### Screening crystals of space group R-3m for a target minimum direct gap

Which of 8 crystals of space group R-3m reaches a minimum direct gap of 1.0 eV, within 0.1 eV? Candidates are calculated one after another with HSEsol in VASP 6.6.1. Structural relaxation was done separately, with PBE, before these runs. Known mean atomic mass for all candidates is listed below.

| candidate | mean atomic mass (u) |
|---|---|
| Pb2TeSe | 155 |
| MgGeN2 | 31 |
| PbSnS2 | 98 |
| NaYbS2 | 65 |
| ZnPbS2 | 84 |
| NaYbTe2 | 113 |
| NaYbSe2 | 88 |
| LiScF4 | 21 |

Earlier results for crystals of space group R-3m mostly pair a higher mean atomic mass with a smaller minimum direct gap. The next candidate is chosen on that basis. LiScF4 is calculated first and gives 8.3 eV. Pb2TeSe follows, chosen for its higher mean atomic mass of 155 u. Result: 1.0 eV. The target is met within the tolerance, and this crystal ends the search.